The biaxial strain in the (11-20) plane at which GeTe (R3m) reaches a given volume per atom

The task here is to find the biaxial strain in the (11-20) plane at which the volume per atom of GeTe (R3m) comes to 27.10 Å³, within 0.07 Å³. We answer it by calculation with PBEsol in CP2K. For this question the available settings are -1.6, -0.8, 0, +0.8 and +1.6 %, and the answer must be drawn from among them.

The search starts at -1.6 %, where the calculation gives 26.76 Å³. It helps here to recall that stretching a crystal usually gives it more volume. The value obtained so far is too low, so the next run uses 0 %, on the side this indicates, and yields 27.42 Å³. A straight line through the last two points meets the target at about -0.78 %. The nearest available setting, -0.8 %, yields 27.09 Å³. This is close enough to the target, and no further run is needed.